**Matching a wanted volume per atom within crystals of four elements**

Among 11 crystals of four elements, I looked for one with a volume per atom of 11.7 Å³, within 0.3 Å³. I calculated the volume per atom with PBE+U in VASP 6.6.1, one candidate at a time.

For all candidates the mean atomic mass was known beforehand, as listed here.

| candidate | structure | mean atomic mass (u) |
|---|---|---|
| La3CoPbO8 | Cmcm | 62 |
| Na2TlFeF6 | P2_1/c | 42 |
| CsMnCrF6 | Imma | 39 |
| Ba6CoRu2O12 | Cm | 61 |
| Ba3MnCrO6 | R-3c | 56 |
| NaTi2Mn6O13 | R-3 | 30 |
| Sr2Ti2MnO7 | P-42_1m | 36 |
| LiCrCO4 | Pnma | 19 |
| Li4TiCr3O8 | C2/m | 22 |
| Zn4CrGaO7 | P6_3/mmc | 38 |
| Ba2VPtO6 | Fm-3m | 62 |

The choice of candidates follows earlier results for crystals of four elements: there, those whose mean atomic mass is higher mostly have a volume per atom that is larger as well.

1. For the first candidate, Ba6CoRu2O12, I obtained 15.8 Å³.
2. To bring the value down, I turned to a crystal with a lower mean atomic mass. That was CsMnCrF6, at 39 u, which gave 17.2 Å³.
3. With CsMnCrF6 the value moved away from the target, which the rule of thumb did not predict. The mean atomic mass is not the whole story, and I continued. To bring the value down, I turned to a crystal with a lower mean atomic mass. That was Li4TiCr3O8, at 22 u, which gave 9.2 Å³.
4. The last two results place the target at a mean atomic mass of about 27 u on a straight line. Nearest among the remaining crystals is NaTi2Mn6O13 (30 u), which gave 11.7 Å³.

That matches the target of 11.7 Å³ within the tolerance, which makes this crystal the one sought. The search took four runs.